## Finding a crystal with a chosen minimum direct gap among crystals of space group Cm

To find which of 12 crystals of space group Cm has a minimum direct gap of 0.459 eV within 0.100 eV, I calculated the minimum direct gap for one candidate at a time with PBEsol in CP2K 2026.2. The crystal structures were relaxed beforehand with r2SCAN, not with the method used for these values. Here are the candidates with their mean atomic mass, which is known beforehand.

```
candidate	mean atomic mass (u)
CdCu2SiSeS3	55
MgZn3Cd2O6	45
Y2SiGeO7	36
MgCd6Te6Se	110
Al3InAsP3	45
ZrSi2GeO8	29
ZrHf2GeO8	54
Al3InSb3As	79
HfSnO4	60
Ta2Nb4O15	46
In4Te5S	113
Ta2O5	63
```

Among crystals of space group Cm, a higher mean atomic mass has mostly gone together with a smaller minimum direct gap in earlier results, and we can use that to pick candidates. Starting with HfSnO4, the result is 2.905 eV. We are above the target, so I chose MgCd6Te6Se, which has a higher mean atomic mass (110 u). The calculation gives 0.622 eV. The result is above the target, so I moved to a crystal with a higher mean atomic mass, namely In4Te5S (113 u). That gives 0.476 eV. So this crystal is the one, found after three runs.